**Which of the crystals of space group R3m comes closest to a target elastic constant C12?**

We look for a crystal with an elastic constant C12 of 127 GPa, give or take 2 GPa, among 11 crystals of space group R3m. The calculations use PET-OMat-S+D3(BJ) in UPET 0.3.1 and are done for one candidate at a time. Before the search, we gather the volume per atom of each candidate from earlier calculations into a table.

```
candidate   volume per atom (Å³)
BiSbSe2S                  26.480
Hg7Se2S5                  26.916
Ga4InSbAs4                25.244
TaVMo2O11                 15.067
GaAlP2                    20.216
Y2ScAlN4                  12.019
Cd2AsBr                   30.891
Zn3Cd2SeS4                22.318
Cd4Te2SeS                 30.645
Cd3HgSe3S                 27.983
Sb2Te2S                   29.012
```

Since earlier results for crystals of space group R3m show the elastic constant C12 mostly falling as the volume per atom rises, we choose candidates with this in mind.

For the first candidate, Zn3Cd2SeS4, we obtain an elastic constant C12 of 50 GPa. The result is below the target. The next candidate should have a smaller volume per atom, so we take Y2ScAlN4 (12.019 Å³) and obtain 126 GPa. This crystal meets the requirement, and we stop here after two runs.